Crystals that contain magnesium: a search by formation energy

Which of 12 crystals that contain magnesium has a formation energy of −0.6786 eV/atom, within 0.0800 eV/atom? The formation energy is calculated for one candidate at a time, with PBEsol in the unnamed code.

The volume per atom of every candidate is known from earlier calculations. Here they are.

| candidate | structure | volume per atom (Å³) |
|---|---|---|
| Mg2ZnSi2 | P2/c | 18.69 |
| MgGaInO4 | R3m | 11.67 |
| MgGa2Te2Se2 | C2 | 28.21 |
| MgTeH2O5 | C2/c | 11.81 |
| MgZnSi2N4 | Pc | 10.45 |
| BaMgGa3 | I-4m2 | 23.00 |
| Mg3Zn2Hg3Se8 | Cmm2 | 26.10 |
| Mg2ZrTiO6 | P4/mmm | 12.25 |
| Ca2LiMg2B3N6 | Fmmm | 11.18 |
| MgGeO2 | P2_1/m | 13.45 |
| MgSnSe3 | R-3 | 24.31 |
| MgSn2Sb2 | R-3m | 27.67 |

Among crystals that contain magnesium, earlier results link volume per atom and formation energy. A larger volume per atom mostly means a higher formation energy. We pick candidates on that basis. The calculation for MgGa2Te2Se2 comes first. It gives a formation energy of −0.5903 eV/atom. This is too high, so we need a smaller volume per atom. MgSn2Sb2 has 27.67 Å³. Its result is −0.1277 eV/atom. MgSn2Sb2 went the wrong way, against the rule of thumb. The volume per atom alone does not decide the result. We continue. Being too high, this points towards a smaller volume per atom. The candidate MgSnSe3, with a volume per atom of 24.31 Å³, gives −0.6553 eV/atom. This crystal matches the target. The search ends.